Finding the pressure that gives Cs2AgBiBr6 (Fm-3m) the wanted density

We're searching for the pressure that gives Cs2AgBiBr6 (Fm-3m) a density of 4.822 g/cm³, plus or minus 0.030 g/cm³, by running MACE-MPA-0 in MACE at several settings. Runs exist for 0, 1, 2 and 4 GPa. Those are the only settings we can pick from.

At 0 GPa, the first calculation comes out at 4.605 g/cm³. The value so far is too low. We know that pressure raises the density, so the next setting should lie on the side that corrects this. That points to 2 GPa, which gives 4.993 g/cm³. Using a straight line through the two latest runs, we'd expect the target at about 1.1 GPa. We run the nearest setting, 1 GPa, and get 4.814 g/cm³. That is within the tolerance, so the search ends here, after three runs.

Here are all the runs described above, in the order they were made.

```
pressure (GPa),density (g/cm³)
0,4.605
2,4.993
1,4.814
```